### Finding the biaxial strain in the (001) plane at which GaBP2 (P-4m2) has the volume per atom we want

Here is the question. At which biaxial strain in the (001) plane does the volume per atom of GaBP2 (P-4m2) reach 15.16 Å³, within 0.02 Å³? We answer it with PBEsol calculations in VASP. Nothing between the listed points is computed. The available settings are -1.5, -1, -0.5 and 0 %.

At 0 %, the first run gives 15.47 Å³. The value came out too high. What we know is that stretching a crystal usually gives it more volume. So -0.5 % is the sensible next step. It gives 15.36 Å³. Use the last two points for a linear estimate. That gives about -1.41 %. The available setting nearest to it is -1.5 %, with 15.15 Å³. That is close enough to the target. The search took three runs.